**Searching crystals of space group I-42m for a target minimum direct gap**

Among 11 crystals of space group I-42m, we want the one that reaches a minimum direct gap of 2.3 eV, within 0.2 eV. We compute the minimum direct gap with LAK in VASP 6.6.1, one crystal after another. The geometry comes from another method: we relax each crystal structure with PBEsol before computing anything else.

The table gives the mean atomic mass of each candidate, which we know from the start:

```
candidate,mean atomic mass (u)
CaLi2SiO4,18
CdCu2SnSe4,84
ZrHf3Se8,105
NaAg2PS4,50
CaLi2GeO4,24
ZrHf3O8,63
NaHf2BiO6,68
ZnCu2GeSe4,73
NaLaHf2O6,61
SrSn2PbO6,63
Rb3TaO8,47
```

We lean on a trend from earlier results. In crystals of space group I-42m, the ones with a higher mean atomic mass mostly show a smaller minimum direct gap, and that tells us where to look.

We try Rb3TaO8 first and find 4.2 eV.

That is too high, so we pick a crystal with a higher mean atomic mass: NaHf2BiO6, at 68 u, which gives 3.0 eV.

We take a linear estimate through the last two results: a mean atomic mass of about 80 u. The best match left is CdCu2SnSe4, at 84 u, which gives 0.2 eV.

Fitting a straight line to the last two results, we land at a mean atomic mass of roughly 72 u. Among those left, ZnCu2GeSe4 is closest with 73 u, and it gives 0.4 eV.

The target is 2.3 eV, and the results plus the guiding rule place the wanted mean atomic mass somewhere between 68 u and 73 u. When we check the candidates we have not run yet, none of them has a mean atomic mass in that band. The search therefore ends here, with NaHf2BiO6 closest at 3.0 eV.